We sought the number of layers at which the minimum direct gap of CdBr2 (R-3m) reaches 3.147 eV, within 0.020 eV, using rev-vdW-DF2 calculations in VASP. Runs are available at 1, 2, 3 and 5 layers and at no other settings.

The first run, at 2 layers, gives 2.898 eV.

Since the first value is below the target and its dependence on the setting is not yet known, a second run at 1 layer was made. The result is 3.149 eV. The search therefore ends at 1 layer, with 3.149 eV, after two runs.